**A search among crystals that contain fluorine for a given band gap: progress report**

We are looking for a crystal among 13 crystals that contain fluorine whose band gap is 5.12 eV, to within 0.20 eV. Each candidate is calculated with HSE06@PBE in GPAW, one after the other. Before these calculations, the structures had already been relaxed with PBE+D3(BJ).

The following table lists the mean atomic mass of each candidate, known before the search.

| candidate | structure | mean atomic mass (u) |
|---|---|---|
| LuAgPF | R3m | 83.20 |
| LiYH2F2 | R3m | 22.64 |
| PF5 | I4/m | 20.99 |
| CaSnF4 | P4/nmm | 39.13 |
| Br2Cl3F3 | Cm | 40.39 |
| TaBiF8 | Cmmm | 54.19 |
| SbOF | Pnma | 52.25 |
| HfBr2F2 | Cmmm | 75.26 |
| BaBiS2F | P4/nmm | 85.89 |
| ZrPbS2F2 | P4mm | 66.76 |
| CdPtF6 | R-3m | 52.68 |
| ZnSnF6 | Pm | 37.26 |
| As3PH16F4 | Cm | 14.49 |

Within crystals that contain fluorine, earlier results link a higher mean atomic mass to a smaller band gap in most cases. This relation shapes the choice of candidates.

The first candidate is ZrPbS2F2, and its band gap comes out as 2.55 eV. Since the value is too low, we picked ZnSnF6, which has a lower mean atomic mass of 37.26 u. The result is 4.03 eV. The last two results define a straight line that reaches the target at a mean atomic mass of about 15.53 u. Among those left, As3PH16F4 is closest (14.49 u), and its result is 5.97 eV. From a linear estimate through the last two points, the target corresponds to a mean atomic mass near 24.47 u. The closest candidate left is LiYH2F2, at 22.64 u, which yields 4.95 eV. The result lies close enough to 5.12 eV, which makes this crystal the one we wanted. The search ended after four runs.